For 16 crystals that contain magnesium, the aim was to find one with a mean nearest-neighbour distance of 2.5450 Å, within 0.0400 Å. The mean nearest-neighbour distance was obtained one candidate at a time, with PBEsol in Quantum ESPRESSO. The following table lists the mean atomic mass of each candidate, as already known:

```
candidate,mean atomic mass (u)
MgCuO2 (P-6m2),29.96
Mg2SeS (Cm),39.91
MgCd2AsP (P3m1),71.00
Mg3ZnTe4 (P-43m),81.09
RbMgH3 (cubic perovskite),22.56
Mg5HgTe3S3 (P3m1),66.76
CaMgC2O6 (R-3),18.44
MgHgPb2As4 (I-4),117.37
MgZn2O3 (R3),33.84
MgZnSiO4 (I2_12_12_1),25.97
BaMgTi2O6 (R3m),35.34
Mg5TeS4 (R3m),37.74
Mg2Sn (antifluorite),55.77
MgCo2S4 (spinel),38.63
MgZn2Se3 (I-4m2),65.33
Mg3ZnO4 (Pm-3m),25.29
```

Earlier results for crystals that contain magnesium show that those with a higher mean atomic mass mostly have a larger mean nearest-neighbour distance, and this was used to guide the choice of candidates.

First, MgZn2Se3 was calculated, with a result of 2.4647 Å.

Too low, so the search moved to a higher mean atomic mass, choosing MgCd2AsP at 71.00 u. It gave 2.6893 Å.

The result exceeded the target, and Mg5HgTe3S3, whose mean atomic mass was 66.76 u, was chosen for its lower mean atomic mass. It gave 2.5703 Å.

This agrees with the target of 2.5450 Å within the tolerance, and the search was concluded with this crystal. In total, three runs were made.